## Screening crystals of space group P-6m2 for a given band gap

Search over 10 crystals of space group P-6m2 for a band gap of 1.689 eV, within 0.100 eV. Method: revTPSS. Program: VASP. One candidate per run. The crystal structures come from an earlier relaxation with r2SCAN.

The mean atomic mass of each candidate is already known:

| candidate | mean atomic mass (u) |
|---|---|
| Lu4AsPSe3 | 116 |
| Zn4As2Se | 70 |
| WMo3N4 | 66 |
| Y2BeP2S | 47 |
| Cs2SnPCl | 90 |
| TiTaC2 | 63 |
| BeIn2P2S | 55 |
| Mg4Se3S | 46 |
| Ca4As2Se | 56 |
| Sc2AlInO6 | 33 |

For crystals of space group P-6m2, earlier results indicate that the band gap is mostly smaller where the mean atomic mass is higher. The search uses this to decide which candidate to try. The search starts with TiTaC2. The result is 0.000 eV. This is too low. The next candidate is Sc2AlInO6, whose mean atomic mass is lower, at 33 u. It gives 2.554 eV. A straight line through the last two results puts the target at a mean atomic mass of about 43 u. Of the candidates left, Mg4Se3S comes nearest, with 46 u. It gives 2.526 eV. The result is above the target. Ca4As2Se has a higher mean atomic mass (56 u) and is tried next. It gives 0.186 eV. By a straight line through the two latest results, the target lies near a mean atomic mass of 50 u. Y2BeP2S is closest among the rest, at 47 u, and gives 1.037 eV. No match found. Going by the results so far and the search rule, the wanted crystal should have a mean atomic mass from 46 u to 47 u. No untried candidate has a mean atomic mass in this range. The closest result was 1.037 eV, for Y2BeP2S.